Target: a density of 4.278 g/cm³ for GaInAsP (I2_12_12_1), within 0.040 g/cm³. The setting to vary is the share of Ga replaced by Al. All runs use PBEsol in VASP 6.6.1. The search is limited to 0, 25, 50, 75 and 100 %. Runs cannot be made at any other setting.

At 50 %, the first calculation gives 4.658 g/cm³. The value is too high. With only one run, the right direction is unclear. The second run, at 25 %, gives 4.847 g/cm³. The last step went the wrong way. The next run is at 100 %, on the other side. It gives 4.281 g/cm³. This lies within the tolerance. The search took three runs.